One by one, 12 crystals of two elements can be calculated with PBE in Quantum ESPRESSO. The question is which of them has a linear thermal expansion coefficient at 300 K of 4.61 ×10⁻⁶/K, within 1.00 ×10⁻⁶/K.

The following table lists the Debye temperature of the candidates, known from earlier calculations.

| candidate | structure | elastic Debye temperature (K) |
|---|---|---|
| KCl | rock salt | 231 |
| Ca2Si | antifluorite | 375 |
| Rb2Te | antifluorite | 117 |
| HfRu | CsCl type | 346 |
| ZrC | rock salt | 697 |
| BeO | wurtzite | 1238 |
| Li2Se | antifluorite | 381 |
| ZnSe | zinc blende | 268 |
| SrTe | rock salt | 204 |
| Li2S | antifluorite | 590 |
| SrS | rock salt | 327 |
| BeS | zinc blende | 718 |

The search is guided by earlier results for crystals of two elements, in which a higher Debye temperature usually came with a smaller linear thermal expansion coefficient at 300 K.

For Ca2Si, the first candidate, the result is 14.30 ×10⁻⁶/K. The result lies above the target. We move to a crystal with a higher Debye temperature, ZrC (697 K), and get 5.92 ×10⁻⁶/K. A straight line through the last two results puts the target at a Debye temperature of about 747 K. Of the crystals left, BeS comes nearest, at 718 K, and gives 6.44 ×10⁻⁶/K. Contrary to the rule of thumb, BeS lands further from the target, a sign that Debye temperature alone does not decide the outcome. We go on. Since the result is too high, the search turns to BeO, whose Debye temperature is higher at 1238 K. Its result is 4.81 ×10⁻⁶/K. The value lies within the tolerance, which makes this crystal the answer to the search.